## Adjustment of the minimum direct gap of ZrS2 (CdI2 type) by variation of the biaxial strain in the (0001) plane

It is to be determined at which biaxial strain in the (0001) plane a minimum direct gap of 2.04 eV ± 0.01 eV is obtained for ZrS2 (CdI2 type). HSE03 calculations are run in VASP for this. Prior to these calculations, the structures were relaxed with PBE+D3(BJ). No settings other than 0, +0.5, +1 and +1.5 % are accessible for the runs.

First, 0 % is tried. This gives 2.08 eV.

Too high a value was returned by the first run, made at an extreme setting. This left settings on a single side, of which +0.5 % was taken next. It gave 2.05 eV. The target of 2.04 eV is reached within the tolerance. No further settings were tried.